**SiGe (Cm): setting the minimum direct gap by biaxial strain in the (001) plane**

At which biaxial strain in the (001) plane does the minimum direct gap of SiGe (Cm) reach 1.008 eV, within 0.010 eV? Calculations with HSE06 in VASP answer this. Structures used here were relaxed beforehand with PBE. Sampling is restricted to 0, +1, +2 and +3 %, with nothing in between.

First run: 0 %, giving 1.155 eV.

Too high: that was the outcome of the first run, made at the end of the available range. With the search now confined to one side, +2 % is tried next and gives 1.014 eV.

The target of 1.008 eV is met within the tolerance, and the search is complete after two runs.